The task is to find the biaxial strain in the (10-10) plane at which the minimum direct gap of Cs2Zn2Br3Cl3 (P-6m2) reaches 3.515 eV, within 0.001 eV. Each run is a PBE calculation in Quantum ESPRESSO 7.5. Runs are available only at the following settings: -1.2, 0, +1.2 and +2.4 %.

At 0 %, the first run yields 3.511 eV. The value is below the target, and the direction is not yet known. A second run is made at +2.4 %, giving 3.377 eV. The last step went the wrong way. The next run is at −1.2 %, on the other side, and gives 3.514 eV. That lies within the tolerance, which ends the search.